# Screening crystals of space group I-4m2 for a specified density

The target is a density of 5.81 g/cm³, within 0.07 g/cm³, among 10 crystals of space group I-4m2. Calculations with PBE+D3(BJ) in SIESTA were done for one candidate at a time.

Below is a table of the candidates with their mean atomic mass, which is already known.

| candidate | mean atomic mass (u) |
|---|---|
| Ga2InAs3 | 79.84 |
| AlIn2Sb3 | 103.65 |
| AlIn2P3 | 58.26 |
| Ga3As2N | 62.17 |
| In3As2N | 84.72 |
| In2CuPS2 | 64.71 |
| Zn4CdSe5 | 76.88 |
| CdHg4Se5 | 130.96 |
| MgZn2O3 | 33.84 |
| Al3As2N | 40.80 |

Among crystals of space group I-4m2, previous results show that the density is mostly higher where the mean atomic mass is higher, so the choice was guided by the mean atomic mass.

1. The calculation for Zn4CdSe5, the first candidate, gives 5.25 g/cm³.
2. As this is too low, a crystal with a higher mean atomic mass was needed, and In3As2N, at 84.72 u, gives 5.83 g/cm³.

As this falls within the tolerance, this crystal is the one sought, and no further crystals were examined.